My target is a band gap of 2.96 eV for SiC (zinc blende), with a tolerance of 0.04 eV. I vary the thickness of a hydrogen-capped film with (110) faces and calculate each setting with HSE06+D3(BJ) in VASP. The starting point was a set of structures relaxed earlier with PBEsol. Runs are possible only at 6.2, 9.2, 12.3 and 15.4 Å, so the answer has to come from these settings.

My first calculation was at 15.4 Å. The result is 2.60 eV. First run: extreme setting, value too low. Remaining settings lie on one side. Run at 12.3 Å gives 2.74 eV. The last step went the right way but not far enough, so I moved on to 6.2 Å, which gives 3.44 eV. Between 6.2 Å and 12.3 Å the value must pass the target, so I calculated at 9.2 Å next and got 2.98 eV. This is within the tolerance, so I stopped the search after four runs.